Candidates with a given energy above the bulk from sheets that contain iodine

The target is an energy above the bulk of 0.206 J/m², with a tolerance of 0.007 J/m², among 11 sheets that contain iodine. Each candidate is calculated in turn with rev-vdW-DF2 in VASP 6.6.1. Each candidate's mean nearest-neighbour distance comes from earlier calculations and is shown in the following table.

| candidate | form | mean nearest-neighbour distance (Å) |
|---|---|---|
| FeCoPI | single layer | 2.24 |
| Na2ReI6 | single layer | 2.84 |
| NiICl | single layer | 2.53 |
| TiMnI6 | 2 layers | 2.77 |
| Sn2SbS2I3 | 2 layers | 2.77 |
| CoNiI4 | 2 layers | 2.66 |
| LiFeI4 | single layer | 2.77 |
| GeSnPI | single layer | 2.65 |
| NiI2 | 3 layers | 2.72 |
| BiSbS2I2 | single layer | 2.77 |
| LiAgReI6 | single layer | 2.79 |

Among sheets that contain iodine, a larger mean nearest-neighbour distance has mostly gone with a lower energy above the bulk in earlier results, and the search uses this as a guide. For NiI2, the first candidate, the result is 0.255 J/m². The result exceeds the target. Moving to a larger mean nearest-neighbour distance, the next candidate is LiAgReI6 (2.79 Å), which gives 0.239 J/m². Too high. The search turns to Na2ReI6, whose mean nearest-neighbour distance of 2.84 Å is larger, and finds 0.207 J/m². That makes it the crystal sought, and the search stops after three runs.